Candidates from crystals of space group P-3m1 with a target density

One candidate at a time, the density of 12 crystals of space group P-3m1 is calculated with PBEsol in VASP until one comes to 14.79 g/cm³, within 0.40 g/cm³.

The table below lists the mean atomic mass already known for each candidate.

```
candidate   mean atomic mass (u)
Zr2HfN3                     67.2
ZnCoTe2                     94.9
PtRu2                      132.4
WMo3N4                      66.0
LaScMn2O6                   39.0
Li2GaRhO4                   31.3
ZrVN2                       42.5
AlInCu2S4                   49.6
ZnHgPt2Si4                  96.1
TiTa5C6                     85.4
Ba2ZrTiSe6                  88.8
HfTa2N3                     97.1
```

Earlier results for crystals of space group P-3m1 show that those with a higher mean atomic mass mostly have a higher density. This guides the choice.

For LaScMn2O6, the first candidate, the density comes out as 5.20 g/cm³. This is too low, so the next candidate has a higher mean atomic mass: HfTa2N3, with 97.1 u. It gives 15.01 g/cm³. This crystal meets the criterion, so no further candidates are checked.